Pressure and the minimum direct gap of CaSe (rock salt)

PBEsol calculations in VASP locate the pressure that gives CaSe (rock salt) a minimum direct gap of 2.830 eV, within 0.006 eV. We can run calculations only at 0, 1, 2 and 4 GPa.

The first run, at 2 GPa, gives 2.778 eV. With the value too low and only one run done, we test 4 GPa to find the direction. It returns 2.715 eV. A linear estimate from the last two results points to roughly 0.3 GPa, so the next run goes to 0 GPa, the closest available setting, and returns 2.842 eV. The results at 0 GPa and 2 GPa fall on either side of the target, so we run 1 GPa in between and obtain 2.810 eV. This search ends without a qualifying setting. The neighbouring settings 0 GPa and 1 GPa bracket the target of 2.830 eV, and neither falls within the tolerance. The closest result belongs to 0 GPa, at 2.842 eV. Linear interpolation between the two results gives about 0.4 GPa for the target.